# Which of the crystals that contain palladium has the wanted bulk modulus?

Here the question was which of 11 crystals that contain palladium reaches a bulk modulus of 100 GPa, to within 7 GPa. The candidates were done one after another with PBEsol in VASP.

Earlier calculations give the volume per atom for every candidate, listed here:

\begin{tabular}{lrr}
\hline
candidate & structure & volume per atom (Å³) \\
\hline
Ni3Pd & Pmmm & 11.5 \\
LaPdSn & half-Heusler & 25.9 \\
K2PdCl4 & P4/mmm & 28.6 \\
AuPd3 & Cu3Au type & 15.1 \\
K2PdC2 & P-3m1 & 23.5 \\
ZrTiPd2Sn2 & P-4m2 & 20.1 \\
ThAl8Pd4 & I4/mmm & 16.2 \\
YPdSb & half-Heusler & 23.0 \\
Pd3PtS4 & Fmmm & 18.4 \\
Pd3Mo & I4/mmm & 14.5 \\
Pd2Si & antifluorite & 15.1 \\
\hline
\end{tabular}

Among crystals that contain palladium, a larger volume per atom has mostly gone with a lower bulk modulus in earlier results. I used that to guide the choice.

I started with Ni3Pd, which gives 217 GPa. That is too high, so the next candidate should have a larger volume per atom: ZrTiPd2Sn2, with a volume per atom of 20.1 Å³. It gives 132 GPa. From a linear estimate based on the last two results, a volume per atom of about 23.3 Å³ is needed. Among the remaining crystals K2PdC2, at 23.5 Å³, is nearest to that. It gives 38 GPa. A straight line through the last two results puts the target at a volume per atom of about 21.3 Å³. Of the crystals left, YPdSb comes nearest (23.0 Å³), and it gives 99 GPa. With 99 GPa, YPdSb is close enough to 100 GPa. That makes four runs altogether.